The goal is a density of 4.21 g/cm³ for ZrMo2O8 (C2/m), with a tolerance of 0.01 g/cm³, and the setting we vary is the strain along [001] under uniaxial stress. Each run is an r2SCAN+D3(BJ) calculation in VASP 6.6.1. We can only run the calculation at a fixed set of settings, namely -1.6, -0.8, 0, +0.8 and +1.6 %.

At 0 %, the first calculation comes out at 4.27 g/cm³. The value so far is too high. We know that stretching a crystal usually lowers its density, so the next setting should lie on the side that corrects this. That points to +0.8 %, which gives 4.24 g/cm³. A straight line through the last two results hits the target at roughly +1.60 %. The nearest setting to that is +1.6 %, which gives 4.21 g/cm³. So the result falls within the tolerance, and the search is finished after three runs.